For GaInTeSe (R3m), we looked for the biaxial strain in the (0001) plane at which the strain normal to the plane was -2.0 %, give or take 0.2 %. We ran RPBE+D3 in GPAW at one setting after another. We could only run calculations at -2.4, -1.2, +1.2 and +2.4 %, so we limited the search to these settings.

Our first run was at -2.4 %. It gave 1.8 %. We were too high at this stage. Since a crystal that is stretched in a plane usually gets thinner across it, we moved to -1.2 %, on the side that should correct this. That run gave 0.9 %. We drew a straight line through the last two results. It crossed the target at about +2.7 %, so we ran the nearest available setting, +2.4 %, and got -2.0 %. Since this was close enough to the target of -2.0 %, no further runs were needed.